The task is to pick out, from 10 films with (11-20) faces, one that has an electron affinity of 4.129 eV within 0.060 eV. We calculate the electron affinity for a single candidate at a time with HSEsol, run in the unnamed code. The geometry of each crystal was taken from a previous relaxation, which used r2SCAN as its method. For each candidate we also know the band gap from previous calculations. These values are collected in the following table.

\begin{tabular}{lrrr}
\hline
candidate & crystal structure & film & band gap (eV) \\
\hline
Si3Sn(11-20) & P3m1 & 6.0 Å, H-capped & 2.66 \\
HgZnTe2(11-20) & R3m & 11.1 Å & 1.56 \\
Y2GaInN4(11-20) & R-3m & 5.0 Å & 0.76 \\
NaCrS2(11-20) & R-3m & 8.8 Å & 1.20 \\
In5Sb2AsP2(11-20) & R3m & 6.5 Å & 0.92 \\
In4CdSb4S(11-20) & R3m & 4.5 Å & 1.75 \\
AlInBiAs(11-20) & R3m & 20.1 Å & 0.59 \\
Cs2O(11-20) & R-3m & 10.3 Å & 1.69 \\
Ga2BSbAs2(11-20) & P3m1 & 9.7 Å & 1.15 \\
Ga4SbAsP2(11-20) & R3m & 10.2 Å & 1.16 \\
\hline
\end{tabular}

For films with (11-20) faces, earlier results suggest that a larger band gap usually goes together with a smaller electron affinity. This gives us a useful hint about which candidate to try next. A first calculation for NaCrS2(11-20) gives 3.876 eV. To bring the value up toward the target, we pick a crystal with a smaller band gap, namely Ga2BSbAs2(11-20) with 1.15 eV. It yields 4.089 eV. With this result we have found the crystal we were after, and no further calculations are needed. In total, the search for 4.129 eV took two runs.